To see at which biaxial strain in the (0001) plane ScAl2N3 (P3m1) attains a volume per atom of 11.70 Å³, within 0.03 Å³, we run a sequence of calculations with revTPSS in VASP 6.6.1. The calculations are limited to a fixed set of settings, namely -1, 0, +1 and +2 %, and no values in between are available.

Starting at +1 %, we find 12.05 Å³. The value so far is too high. Since stretching a crystal usually gives it more volume, the next setting should lie on the side this indicates, and so we take 0 %, which gives 11.86 Å³. The straight line through the two most recent results crosses the target close to −0.8 %. So we run at −1 %, the nearest setting, and get 11.69 Å³. This meets the target: at −1 % the value is 11.69 Å³, after three runs in all.